The pressure is varied until the basal-plane thermal expansion coefficient at 300 K of ZnS (wurtzite) comes to -1.99 ×10⁻⁶/K, within 0.50 ×10⁻⁶/K. The runs use PET-OMAD-S in UPET. Only 0, 2.5, 5 and 10 GPa are possible as settings for the runs.

The first setting is 5 GPa, and it gives 1.57 ×10⁻⁶/K. Too high so far. To learn the direction, a second run is made at 10 GPa, giving -1.75 ×10⁻⁶/K. This is within the tolerance. The search is complete.